Our task is to find the pressure at which Na2CuCl3 (P-3m1) has a volume per atom of 16.1 Å³, within 0.2 Å³. We shall do this by running WC calculations in SIESTA. Each calculation has to use one of the settings listed here: 0, 3, 6 and 12 GPa.

We begin at 0 GPa, which gives 19.8 Å³. So far the value is too high. Since pressure lowers the volume per atom, the next setting to try is 3 GPa, which gives 18.4 Å³. Fitting a straight line to the last two runs puts the target at about 7.9 GPa. Running at the nearest available setting, 6 GPa, we obtain 17.5 Å³. Using a linear estimate based on the last two runs, the target should lie at about 10.7 GPa. We try 12 GPa, the nearest available setting, which gives 16.1 Å³. This is within the tolerance, so the search ends here.